Screening of crystals of four elements by maximum zone-centre phonon frequency without LO shift

Sought: a crystal among 11 crystals of four elements whose maximum zone-centre phonon frequency without LO shift is 741 cm⁻¹, within 20 cm⁻¹. The maximum zone-centre phonon frequency without LO shift is obtained with r2SCAN+D3(BJ)-ATM in the unnamed code, for one candidate at a time.

The following table lists the candidates together with their volume per atom, taken from earlier calculations.

<table>
<tr><th>candidate</th><th>structure</th><th>volume per atom (Å³)</th></tr>
<tr><td>SrHgPI</td><td>Pmm2</td><td>33.9</td></tr>
<tr><td>Ba2AlSbO6</td><td>P4/mmm</td><td>12.8</td></tr>
<tr><td>Ba2HfTiO6</td><td>Fm-3m</td><td>13.5</td></tr>
<tr><td>NaLaZr2O6</td><td>Amm2</td><td>14.0</td></tr>
<tr><td>Al3CuP2Se2</td><td>P-4m2</td><td>20.8</td></tr>
<tr><td>YScV2O8</td><td>I-4</td><td>11.0</td></tr>
<tr><td>AlGaAu2O4</td><td>R-3m</td><td>11.5</td></tr>
<tr><td>LaLuSc2O6</td><td>R3</td><td>12.9</td></tr>
<tr><td>RbKNb2O6</td><td>R3m</td><td>13.2</td></tr>
<tr><td>Ca2H3NO6</td><td>P-62m</td><td>9.5</td></tr>
<tr><td>Ba2CuO2F</td><td>R-3m</td><td>21.2</td></tr>
</table>

For crystals of four elements, earlier results indicate that the maximum zone-centre phonon frequency without LO shift mostly falls as the volume per atom rises. Candidates were therefore chosen on this basis. LaLuSc2O6 is calculated first. A maximum zone-centre phonon frequency without LO shift of 672 cm⁻¹ is obtained. With the result too low, AlGaAu2O4 is taken next, as its volume per atom of 11.5 Å³ is smaller. It gives 741 cm⁻¹. The target of 741 cm⁻¹ is matched within the tolerance by this crystal, and the search was closed after two runs.